We search 12 crystals that contain gallium for a formation energy of −0.38 eV/atom within 0.07 eV/atom, running PBEsol in Quantum ESPRESSO on one candidate after another. The table below lists the mean nearest-neighbour distance of each candidate from earlier calculations.

| candidate | mean nearest-neighbour distance (Å) |
|---|---|
| LiGaO2 (P3m1) | 1.838 |
| CsGaSeO (Pmm2) | 2.284 |
| Al3GaSbAs3 (R3m) | 2.477 |
| Ga3SbN2 (R3) | 2.039 |
| AlGa3SbN3 (P3m1) | 2.028 |
| Nb4AlGa3 (Pmmm) | 2.800 |
| GaInN2 (R-3m) | 2.187 |
| GaIn7Sb2As6 (Pm) | 2.618 |
| GaP (wurtzite) | 2.351 |
| Ga3In3WO12 (R3) | 1.947 |
| Mg2Al3GaO8 (R-3m) | 1.934 |
| GaAlN2 (R3m) | 1.906 |

Within crystals that contain gallium, a larger mean nearest-neighbour distance mostly means a higher formation energy, as earlier results show. This trend steers the selection. Starting with Nb4AlGa3, we obtain −0.28 eV/atom. Too high. The next choice is GaIn7Sb2As6, with a smaller mean nearest-neighbour distance of 2.618 Å, and it returns −0.16 eV/atom. Contrary to the guiding rule, GaIn7Sb2As6 lands further from the target. The mean nearest-neighbour distance does not decide the outcome alone, and we go on. To bring the value down, we pick a crystal with a smaller mean nearest-neighbour distance, GaP at 2.351 Å. It gives −0.40 eV/atom. The result lies within the tolerance, so this is the crystal we look for, found after three runs.